The question was which of 11 crystals that contain copper had a maximum zone-centre phonon frequency without LO shift of 334.68 cm⁻¹, within 6.00 cm⁻¹. We calculated the maximum zone-centre phonon frequency without LO shift one candidate at a time, with r2SCAN in the unnamed plane-wave code.

Each candidate came with a known mean atomic mass, shown below.

```
candidate   structure  mean atomic mass (u)
NaSc2CuTe4     P4/mmm                    86
Al3CuPt          P3m1                    68
TiZnCu2S4       I-42m                    46
NiCu           P4/mmm                    61
Cu3TeS3Cl         R3m                    56
Al3CoCu          P3m1                    41
CuW            P4/mmm                   124
CuInS2           P3m1                    61
CuRh            P-3m1                    83
Zn2NiCu          Pmmm                    63
CuAg2          I4/mcm                    93
```

Earlier results for crystals that contain copper showed a pattern. Those with a higher mean atomic mass mostly had a lower maximum zone-centre phonon frequency without LO shift. This guided the choice.

The search began with Zn2NiCu, which gave 245.13 cm⁻¹. This was too low. We picked Al3CoCu, with a lower mean atomic mass of 41 u. The result was 390.74 cm⁻¹. We drew a straight line through the last two results. It reached the target at a mean atomic mass of about 49 u. The closest remaining candidate was TiZnCu2S4 (46 u). It gave 411.03 cm⁻¹. TiZnCu2S4 moved the result away from the target, contrary to the rule. Other things besides mean atomic mass mattered. The search went on. Since the result is above the target, we pick CuInS2 with its higher mean atomic mass of 61 u. That gives 338.68 cm⁻¹. This was the crystal we were looking for. The search stopped.